Using SevenNet 0.13.0 with SevenNet-0, I went through 9 crystals of four elements one at a time to find one with a maximum zone-centre phonon frequency without LO shift of 202.0 cm⁻¹, within 30.0 cm⁻¹.

For each candidate, the mean nearest-neighbour distance from earlier calculations is as follows.

| candidate | structure | mean nearest-neighbour distance (Å) |
|---|---|---|
| LaTa3Pb3O12 | R3m | 2.08 |
| Ba2TiRuO6 | Fm-3m | 2.18 |
| ZnCdSnO4 | Pmma | 2.06 |
| SrRu2PbO6 | Imm2 | 2.11 |
| GaCuSn2O6 | R3 | 2.02 |
| Ba2CaMoO6 | Fm-3m | 2.20 |
| ZrGe3Sn2O9 | P-3m1 | 2.09 |
| Ba3Y2O5F2 | I4/mmm | 2.42 |
| Cd3Pb3Te5S | Pmmm | 3.08 |

For crystals of four elements, previous results show the maximum zone-centre phonon frequency without LO shift is mostly lower where the mean nearest-neighbour distance is larger. We use this to pick the next candidate.

Ba2TiRuO6 goes first and comes out at 670.4 cm⁻¹. Too high. Going to a larger mean nearest-neighbour distance, I picked Ba3Y2O5F2 (2.42 Å), which gives 643.9 cm⁻¹. That's too high, so next is a crystal with a larger mean nearest-neighbour distance: Cd3Pb3Te5S, at 3.08 Å. It gives 115.7 cm⁻¹. Nothing found after three runs. The goal was 202.0 cm⁻¹, and the results point to a mean nearest-neighbour distance somewhere between 2.42 Å and 3.08 Å. No candidate left to try sits in that range. The nearest value came from Cd3Pb3Te5S, with 115.7 cm⁻¹.